Using PET-OMAD-S in UPET, we calculated the formation energy for one candidate at a time in order to find which of 16 crystals that contain titanium reaches -0.787 eV/atom within 0.040 eV/atom.

Values of mean nearest-neighbour distance for each candidate, taken from earlier calculations, are listed below.

```
candidate,structure,mean nearest-neighbour distance (Å)
Ti2SeS,Imm2,2.49
Ti3MoN2,Imm2,2.01
TiVGe2,Pmm2,2.62
HfTi3CN,Amm2,2.11
HfTiB4,Immm,1.99
TiVMoC2,R3m,2.08
TiTaMo,Imma,2.72
TiMo2Si6,C222,2.52
Ti3NbAl4,P4/mmm,2.79
Ti2Nb2MoN5,Cm,2.11
TiB2,P6/mmm,1.95
TiPt3Si3Ge,Pm,2.46
Ti3TaGe2,I4mm,2.61
Ti2Si3Ge,Aem2,2.62
Ti3TaSi4,Pm,2.47
TiZnCu2S4,I-42m,2.27
```

In previous work on crystals that contain titanium, crystals with a larger mean nearest-neighbour distance were found for the most part to have a higher formation energy. This observation informed the order in which candidates were examined.

We began with Ti2Si3Ge, for which the formation energy was calculated to be -0.434 eV/atom.

With the result above the target, the search moved to TiPt3Si3Ge, whose mean nearest-neighbour distance is smaller at 2.46 Å, and obtained -0.621 eV/atom.

Linear estimation from the two most recent results points to a mean nearest-neighbour distance of about 2.32 Å. Among the remaining crystals, TiZnCu2S4, with 2.27 Å, is closest and gave -0.769 eV/atom.

As the value lies within the tolerance, this is the crystal sought, found after three runs.